Target: a maximum atomic spin moment of 2.92 μB, within 0.10 μB. Candidates: 10 crystals with the half-Heusler structure. Method: PBEsol in VASP, one calculation per candidate. For every candidate, earlier calculations provide the volume per atom, listed below.

| candidate | volume per atom (Å³) |
|---|---|
| NiMoSi | 14.164 |
| DyNiSb | 20.561 |
| NiCuPt | 14.230 |
| VNiSi | 13.272 |
| AlCoCu | 13.603 |
| MnPtSn | 19.086 |
| TmNiSb | 20.457 |
| MnInCo | 17.388 |
| HoPtSb | 23.257 |
| CoRuSi | 13.384 |

For crystals with the half-Heusler structure, earlier data suggest the volume per atom and the maximum atomic spin moment mostly rise together: a larger volume per atom usually means a larger maximum atomic spin moment. This steers the search. The first candidate is DyNiSb, with a maximum atomic spin moment of 4.74 μB. That is too high, so a crystal with a smaller volume per atom is next: MnInCo, whose volume per atom is 17.388 Å³. It gives 3.43 μB. The result is above the target. Moving to a smaller volume per atom, we try NiCuPt (14.230 Å³), which gives 0.66 μB. Result: no crystal found. The expected volume per atom is somewhere between 14.230 Å³ and 17.388 Å³, going by the data so far and the rule used to pick candidates. No untried candidate lies in that interval. For reference, the closest value came from MnInCo: 3.43 μB.